We search 12 crystals of three elements for a band gap of 1.416 eV, with a tolerance of 0.200 eV, calculating one candidate at a time with HSE06@PBE in GPAW. Structural relaxation was done beforehand, with PBEsol.

Each candidate is listed below together with its mean atomic mass, which is known in advance.

```
candidate  structure  mean atomic mass (u)
KCaBi         P4/nmm                    96
Ga3PN2           P-1                    45
Si3CO8          C2/m                    19
Hf3Si3N8        Imm2                    52
Ca4TeSe3       Pm-3m                    66
Al4GaP5           Cm                    33
ZrGeTe4       Cmc2_1                   112
TaAlO4          P2_1                    45
Ca2PBr          R-3m                    48
Mg4Te3Se       P-4m2                    70
NaYO2           R-3m                    36
RbInSe2         R-3m                    90
```

To guide the choice, we rely on earlier results for crystals of three elements: where the mean atomic mass is higher, the band gap is mostly smaller.

Our first candidate, NaYO2, gives 6.094 eV. Since the value is too high, we try ZrGeTe4, whose mean atomic mass is higher at 112 u. The result is 0.610 eV. The last two results, joined by a straight line, point to a mean atomic mass near 101 u. We therefore try KCaBi (96 u), the nearest remaining candidate, and obtain 1.493 eV. This crystal meets the requirement, so no further candidates need to be checked.